**Search among point defects in crystals that contain selenium for a set maximum gap near the Fermi level**

This memo tracks a search over 10 point defects in crystals that contain selenium. Target maximum gap near the Fermi level: 0.38 eV, within 0.04 eV. Runs use r2SCAN+rVV10 in the unnamed code, one crystal at a time. The candidates and their change in volume per atom, as found in earlier calculations, are as follows.

| candidate | crystal structure | defect | change in volume (%) |
|---|---|---|---|
| W4Te3Se5 | Pm | V-doped, cell of 24 atoms | -0.697 |
| Ga2Se3 | I4_1md | Sb-doped, cell of 40 atoms | 1.322 |
| Cu2ZnSnSe4 | I-42m | Pb-doped, cell of 40 atoms | 0.666 |
| BiSb5Te6Se3 | Cm | Cd-doped, cell of 30 atoms | -1.434 |
| Ge2Sb4Te7Se | Cm | Cd-doped, cell of 28 atoms | -1.492 |
| Ge4TeSe2S | Pm | Sb-doped, cell of 32 atoms | -0.751 |
| Zn3Al2Se6 | R3 | I-doped, cell of 44 atoms | 2.082 |
| InSe | R3m | 12.5% Au | -1.297 |
| WMoSe2S2 | Pm | P-doped, cell of 24 atoms | -0.660 |
| HfSe2 | CdI2 type | 11.1% In | -0.176 |

For point defects in crystals that contain selenium, earlier results show a trend: those with a larger change in volume per atom mostly have a larger maximum gap near the Fermi level. The search uses this.

Start: P-doped WMoSe2S2, with a maximum gap near the Fermi level of 0.56 eV.

Too high. Next is a crystal with a smaller change in volume per atom: Sb-doped Ge4TeSe2S, at -0.751 %. It gives 0.42 eV.

That matches the target of 0.38 eV. This is the crystal sought.